# Crystals that contain zirconium selected by their density

Among 14 crystals that contain zirconium, we search for one whose density equals 3.80 g/cm³ to within 0.20 g/cm³. Each candidate is calculated in turn with r2SCAN+rVV10 in VASP.

Each candidate's mean atomic mass, known beforehand, appears in the table below.

| candidate | structure | mean atomic mass (u) |
|---|---|---|
| ZrMoTeSe3 | P3m1 | 91.9 |
| ZrHfS4 | P3m1 | 66.3 |
| ZrSn2Se3S3 | Cm | 73.5 |
| ZrHf3O8 | P-4m2 | 62.9 |
| MgZrO3 | P4mm | 32.7 |
| ZrSnO4 | P2_1/c | 45.7 |
| ZrWTeSe3 | P-3m1 | 106.6 |
| ZrMo2 | cubic Laves | 94.4 |
| ZrTi2Si2Ge | Cmmm | 52.6 |
| Zr2SN2 | P-3m1 | 48.5 |
| Zr2HfTiSi4 | Pmm2 | 65.1 |
| ZrTiAl6 | P4/nmm | 37.6 |
| ZrPtSe4 | C2/m | 100.4 |
| Ba2ZrTiO6 | P4/mmm | 51.0 |

For crystals that contain zirconium, earlier results indicate that the density is mostly higher where the mean atomic mass is higher. This relation helps in choosing which candidate to try.

We begin with ZrHf3O8, for which the calculation gives 9.56 g/cm³. As the value is too high, the next candidate should have a lower mean atomic mass. For ZrTiAl6, with 37.6 u, the calculation gives 3.83 g/cm³. At 3.83 g/cm³, ZrTiAl6 satisfies the target, so the search stops here.